The question here is which of 8 crystals that contain ruthenium has a mean nearest-neighbour distance of 2.04 Å, within 0.02 Å. I calculated the mean nearest-neighbour distance for one candidate at a time with LDA in VASP 6.6.1. Below, each candidate is listed with its mean atomic mass, which is already known.

| candidate | mean atomic mass (u) |
|---|---|
| Al3NiIrRu (P4mm) | 72 |
| VRuO4 (Cmmm) | 36 |
| Al2RhRu (Heusler) | 64 |
| Ni2PdRuGe4 (Pm) | 77 |
| RuW7 (Im-3m) | 173 |
| HfRu2MoN2 (P4mm) | 84 |
| NbRuCN (R3m) | 55 |
| TiNbPtRu (P4mm) | 109 |

Among crystals that contain ruthenium, a higher mean atomic mass has mostly gone with a larger mean nearest-neighbour distance in earlier results. This guided the choice of candidates.

A first calculation for Ni2PdRuGe4 gave 2.38 Å. With the result too high, a lower mean atomic mass was called for, and VRuO4 (36 u) came next, giving 1.89 Å. A straight line through the last two results put the target at a mean atomic mass of about 49 u. Of the remaining candidates, NbRuCN came nearest (55 u) and gave 2.05 Å. Its value matches the target of 2.04 Å within the tolerance, so this is the crystal I was looking for.